### Screening sheets that contain selenium by electron affinity

Target: an electron affinity of 3.726 eV, within 0.050 eV, among 11 sheets that contain selenium. Candidates were calculated one by one with PBE+D3(BJ) in VASP.

Earlier calculations give the band gap of each candidate:

| candidate | form | band gap (eV) |
|---|---|---|
| Hf4Se5S3 | single layer | 0.62 |
| Ga5In3Se8 | single layer | 1.74 |
| NbSe2Br2 | 2 layers | 0.95 |
| GeSe2 | single layer | 0.00 |
| Bi4Te4SeS | single layer | 0.95 |
| Bi2Sb4Te6Se3 | single layer | 0.74 |
| Bi2TeSe2 | parallel, Se over Bi | 0.84 |
| Sc2CdSe4 | parallel, Se over Sc | 1.33 |
| NbBiSe2S2 | single layer | 0.29 |
| GeAsSe | single layer | 1.90 |
| VAgP2Se6 | 2 layers | 0.26 |

The choice is guided by earlier results for sheets that contain selenium: in these, a larger band gap usually comes with a smaller electron affinity. The search starts with Bi2TeSe2, giving 4.718 eV. The result is above the target, so we moved to GeAsSe, whose band gap is larger at 1.90 eV. It gives 3.745 eV. This crystal matches the target of 3.726 eV, and the search stops.